### Reaching a target volume per atom for WPbSe2S2 (P2/m) by varying the strain along [001] under uniaxial stress

We look for the strain along [001] under uniaxial stress that brings the volume per atom of WPbSe2S2 (P2/m) to 22.965 Å³, with a tolerance of 0.007 Å³. The calculations use rev-vdW-DF2 as implemented in VASP. The choice is restricted to the settings -1.6, -0.8, 0, +0.8 and +1.6 %, since runs are possible at these values only.

The search begins at 0 %, with a result of 23.024 Å³. So far the value is too high. Since stretching a crystal usually gives it more volume, the next run moves to the side that this points to, with -1.6 %, and gives 22.947 Å³.

Since the results at -1.6 % and 0 % bracket the target, the next run is at -0.8 %, in between. It yields 22.982 Å³. The target of 22.965 Å³ falls in the gap between two neighbouring settings, -1.6 % and -0.8 %. Since neither result is within the tolerance, there is no setting to report. The best available is -0.8 %, which gives 22.982 Å³, and a linear estimate between the two places the target at about -1.19 %.